### The volume per atom of NaFeO2 (C2/m) as a function of biaxial strain in the (100) plane

The question considered here is the biaxial strain in the (100) plane at which NaFeO2 (C2/m) attains a volume per atom of 10.888 Å³, with a tolerance of 0.010 Å³. Calculations with PBE, carried out in VASP, are used to answer it. Calculations are available only at -1, -0.5, 0, +0.5 and +1 %.

Starting at 0 %, the calculation gives 10.858 Å³. So far the result is too low. It is known that stretching a crystal usually gives it more volume. The search therefore moves to +1 %, and the result there is 11.000 Å³. As the target falls between the values obtained at 0 % and +1 %, an intermediate run is made at +0.5 %. The result is 10.929 Å³. The results for 0 % and +0.5 %, two neighbouring settings, enclose the target of 10.888 Å³, and no setting between them is available. Neither result is within the tolerance. The closer one is 0 %, with 10.858 Å³, and a straight-line estimate reaches the target at about +0.21 %.